**Search among crystals of space group R3 for a given band gap**

The aim is to find which of 13 crystals of space group R3 has a band gap of 4.51 eV, within 0.20 eV. The band gap is calculated for one candidate at a time with PBEsol in FLEUR. The calculations use geometries relaxed earlier with PBE.

Each candidate's mean atomic mass is known beforehand and is given in the table below.

| candidate | mean atomic mass (u) |
|---|---|
| Co3RuSi4 | 48.8 |
| AlIn3O6 | 46.7 |
| Co3RhSi4 | 49.0 |
| Zn2GePbO6 | 50.7 |
| LuAlGa2O6 | 43.7 |
| Hf3W3BiSb | 177.2 |
| GaIn3O6 | 51.0 |
| Al3GaO6 | 24.7 |
| Co3NiSi4 | 43.5 |
| Co3NiGe4 | 65.8 |
| Co3NiSn4 | 88.8 |
| Sc3GaO6 | 30.1 |
| Lu3GaO6 | 69.1 |

The candidates are crystals of space group R3. For such crystals of space group R3, earlier results link a higher mean atomic mass with a smaller band gap in most cases. The choice relies on this link.

Starting with Zn2GePbO6, the result is 0.16 eV.

Below target. Next is Al3GaO6, chosen for its lower mean atomic mass (24.7 u), with the result 4.51 eV.

The value falls inside the tolerance. This is the crystal the search was for.